In this exercise, the density of 8 crystals that contain cobalt is calculated one candidate at a time, using PET-OMat-S in UPET, until one comes within 0.4 g/cm³ of 5.5 g/cm³. The mean atomic mass needs no calculation, as it is known for all candidates. It is shown in the table below.

| candidate | structure | mean atomic mass (u) |
|---|---|---|
| Mn2GaCo4Si | P4/nmm | 55.4 |
| Al8CoCu2Rh | P422 | 42.1 |
| FeCoPt2B2 | Fmm2 | 87.8 |
| MnFeCoNi6Pd3 | Pm | 70.1 |
| LaHfCoAu | Amm2 | 143.3 |
| CoPd2RuSi8 | P4mm | 49.8 |
| FeCoNi2Pt4 | Pmmm | 126.6 |
| CoRe3 | P6_3/mmc | 154.4 |

Among crystals that contain cobalt, a higher mean atomic mass has mostly gone with a higher density in earlier results. This helps us decide which candidate to try.

First, Al8CoCu2Rh is calculated, giving a density of 4.7 g/cm³. Since the value is too low, we try CoPd2RuSi8, whose mean atomic mass is higher at 49.8 u. The result is 5.5 g/cm³. The target of 5.5 g/cm³ is met within the tolerance, so this is the crystal we wanted.